Searching crystals of space group P4/mmm for a given transverse speed of sound

Question: which of 13 crystals of space group P4/mmm has a transverse speed of sound of 3.69 km/s, within 0.08 km/s? Transverse speed of sound was calculated one candidate at a time with PBE in VASP 6.6.1.

Earlier calculations give the following mean nearest-neighbour distances for the candidates:

```
candidate   mean nearest-neighbour distance (Å)
NiRuSi4                                  2.3748
NaInS                                    2.7099
MnIr                                     2.6324
SnPb3Te4                                 3.2488
TiNbB2                                   2.2828
Ba2SeS                                   3.2731
HfAl2PbO6                                1.9980
Ba2Sn3PbO9                               2.2482
NaLiTa2O6                                2.1470
PdIr                                     2.7461
KHf2BiO6                                 2.2203
Y2PN                                     2.6631
PtIr                                     2.7668
```

For crystals of space group P4/mmm, previous results show a trend: larger mean nearest-neighbour distance, mostly lower transverse speed of sound. The choice of candidates follows it. The calculated transverse speed of sound of MnIr, the first candidate, is 3.42 km/s. The result is too low. NiRuSi4, whose mean nearest-neighbour distance is 2.3748 Å and so smaller, gives 2.90 km/s. The result for NiRuSi4 moved away from the target, against the rule of thumb, so mean nearest-neighbour distance is not the only factor. Since the value is too low, a smaller mean nearest-neighbour distance is needed. HfAl2PbO6, with 1.9980 Å, gives 3.73 km/s. This crystal meets the target within the tolerance. Total: three runs.